Which of 13 crystals with the spinel structure has an elastic constant C11 of 215.3 GPa, within 7.0 GPa? The elastic constant C11 was calculated for one candidate at a time with MACE-MPA-0 in MACE 0.3.16.

Values of the mean nearest-neighbour distance from earlier calculations are available for all candidates and are shown in the table.

```json
[
  {"candidate": "MgAl2O4", "mean nearest-neighbour distance (Å)": 1.9386},
  {"candidate": "CuRh2Te4", "mean nearest-neighbour distance (Å)": 2.6024},
  {"candidate": "CdNi2O4", "mean nearest-neighbour distance (Å)": 2.0175},
  {"candidate": "Sc2CdO4", "mean nearest-neighbour distance (Å)": 2.1455},
  {"candidate": "MgRh2O4", "mean nearest-neighbour distance (Å)": 2.0434},
  {"candidate": "FeCo2S4", "mean nearest-neighbour distance (Å)": 2.1600},
  {"candidate": "Lu2ZnS4", "mean nearest-neighbour distance (Å)": 2.4777},
  {"candidate": "La2CdS4", "mean nearest-neighbour distance (Å)": 2.7179},
  {"candidate": "V2ZnSe4", "mean nearest-neighbour distance (Å)": 2.4893},
  {"candidate": "TiNi2O4", "mean nearest-neighbour distance (Å)": 1.9242},
  {"candidate": "Mg2ZrO4", "mean nearest-neighbour distance (Å)": 2.0343},
  {"candidate": "Ti2CoO4", "mean nearest-neighbour distance (Å)": 2.0036},
  {"candidate": "MgCr2O4", "mean nearest-neighbour distance (Å)": 2.0013}
]
```

Among crystals with the spinel structure, a larger mean nearest-neighbour distance has in earlier results mostly gone together with a lower elastic constant C11, and the search makes use of this. The first candidate is Mg2ZrO4, whose elastic constant C11 comes out as 182.5 GPa. As the result falls short of the target, the search moves to a smaller mean nearest-neighbour distance. The next candidate, TiNi2O4 (1.9242 Å), yields 262.8 GPa. Linear estimate from the last two results: a mean nearest-neighbour distance of about 1.9893 Å. The closest remaining candidate is MgCr2O4, at 2.0013 Å. It gives 219.0 GPa. Since the value is within the tolerance, this crystal is identified as the one sought, and no further candidates need to be examined.